Aim: find the biaxial strain in the (10-10) plane at which the volume per atom of WB2 (P6_3/mmc) reaches 8.70 Å³, within 0.02 Å³. Calculations with LDA in SIESTA answer this. Runs are possible only at -2.4, -1.6, -0.8 and 0 %.

The search starts at -0.8 %. The result is 8.81 Å³. The value is too high. We know that stretching a crystal usually gives it more volume. So we move to -1.6 %. The result is 8.71 Å³. This is close enough. The search stops.